This study searches among 9 crystals of space group Imma for one with a band gap of 1.46 eV, to within 0.08 eV, calculating candidates one by one with PBE in CP2K. All crystals were first relaxed with r2SCAN, and the calculations were then performed on the relaxed structures.

For all candidates, the mean atomic mass is known in advance, as shown below.

| candidate | mean atomic mass (u) |
|---|---|
| BaPbO3 | 78.51 |
| SrZrO3 | 45.37 |
| SrTiO3 | 36.70 |
| PbTiO3 | 60.61 |
| Hf2TiNbN4 | 69.22 |
| LaAg2 | 118.22 |
| Ba2Ta2O7 | 68.05 |
| TiSnO3 | 42.91 |
| AlInCdO4 | 45.46 |

Previous work on crystals of space group Imma indicates that a higher mean atomic mass usually accompanies a smaller band gap. This relation helps decide which candidate to try next.

For SrTiO3, the first candidate, the result is 1.90 eV. As the result exceeds the target, we turn to a crystal with a higher mean atomic mass, namely AlInCdO4 (45.46 u), which yields 1.52 eV. This crystal is therefore the one that was looked for, and the search ends here.